InTe (rock salt): the pressure that gives a wanted lattice parameter a

Using MACE and MACE-MPA-0, we sought the pressure at which the lattice parameter a of InTe (rock salt) comes to 5.9844 Å, with a tolerance of 0.0200 Å. Runs are available only at 0, 2, 4, 6 and 8 GPa.

The run at 2 GPa comes first and gives 6.1909 Å. The current value is too high. Pressure usually shortens the lattice parameters, so 6 GPa is the next choice, and it gives 6.0408 Å. A linear estimate from the last two runs puts the target at about 7.5 GPa, so we run the closest setting, 8 GPa, and get 5.9883 Å. This lies close enough to the target of 5.9844 Å, and the search is complete after three runs.